# Searching films that contain lead for a target ionisation energy

Find one of 13 films that contain lead whose ionisation energy is 5.333 eV, within 0.080 eV. You compute the candidates one after another using HSE06 in VASP. The structures come from an earlier relaxation with r2SCAN, not with the method used here.

The following table shows, for each candidate, the band gap that earlier calculations report.

```
candidate          crystal structure    film  band gap (eV)
PbHBrO(100)                     Pnma   3.6 Å            3.6
Pb3Se2S(001)                    Immm  19.2 Å            0.8
SnPb2Se3(100)                 I4/mmm   8.6 Å            1.4
PbSe(001)                  rock salt  12.5 Å            1.6
PbO2(010)                       Pbcn   5.9 Å            1.5
CdPbTeSe(11-20)                  R3m   6.4 Å            2.3
SnPb4Te5(11-20)                 R-3m   9.1 Å            1.2
Sn4PbTe4Se(100)               I4/mmm   8.8 Å            0.9
PbS(001)                   rock salt  14.9 Å            1.4
Pb3TeSe2(010)                   C2/c  19.8 Å            0.8
Sn2Pb3Se4S(11-20)                R3m   6.4 Å            0.9
SnPbTeSe(100)                 P4/nmm   6.6 Å            0.7
SnPbTeS(100)                    Pmmn   8.7 Å            1.0
```

Past results for films that contain lead guide the search. In these crystals a larger band gap mostly means a higher ionisation energy.

First you compute Sn2Pb3Se4S(11-20) and get 4.678 eV. Since the value falls short of the target, PbS(001) comes next, with a larger band gap of 1.4 eV. It gives 4.649 eV. PbS(001) goes against the rule of thumb and takes the value further from the target. Clearly the band gap alone does not decide, and you carry on. To raise the value, you take PbSe(001), with a larger band gap (1.6 eV), and obtain 4.843 eV. Joining the last two results by a straight line, you expect the target at a band gap of about 2.1 eV. You pick CdPbTeSe(11-20), at 2.3 eV, and get 5.384 eV. The value is close enough to 5.333 eV, so this crystal is the answer.